Which strain along [1-100] under uniaxial stress brings the volume per atom of AlGa2In2As5 (R3m) to 26.16 Å³, within 0.03 Å³, was established by successive PBE calculations with VASP. Calculations are available only at -2, -1, 0, +1 and +2 %, so the search is confined to these settings.

A first run at -1 % produces 25.88 Å³. It is known that stretching a crystal usually gives it more volume. As the result so far was too low, the search continued with 0 %, yielding 26.01 Å³. Drawing a straight line through the last two points suggests a setting of about +1.2 %. The calculation at +1 %, the nearest possible value, gives 26.15 Å³. This meets the target: at +1 % the value is 26.15 Å³, reached after three runs.